## Locating a specified band gap among crystals of three elements

Which of 9 crystals of three elements has a band gap of 3.670 eV within 0.100 eV? Candidates are calculated one at a time with HSE06@PBE in GPAW. The geometries used here come from an earlier relaxation with PBEsol.

For guidance, the already known mean atomic mass of the candidates is tabulated below.

```
candidate,structure,mean atomic mass (u)
SrSnO2,P2_1/c,59.6
NbPO5,P4/nmm,29.1
SiCO4,P2,17.3
KInTe2,I4/mcm,102.3
MgHfO3,I4/mcm,50.2
Na3AsS4,I-43m,34.0
AlGaS3,R-3c,38.6
BaPb3Te4,Pm-3m,158.7
HgAs2O6,P-31m,49.6
```

For crystals of three elements, earlier results show that those with a higher mean atomic mass mostly have a smaller band gap. The next candidate is chosen on this basis. The search starts with BaPb3Te4, which gives 1.292 eV. Since the value falls short of the target, KInTe2 is chosen next for its lower mean atomic mass of 102.3 u. Result: 1.615 eV. The result is below the target, so the next candidate has a lower mean atomic mass: MgHfO3, at 50.2 u. It gives 3.698 eV. This crystal is the one sought. The search is complete.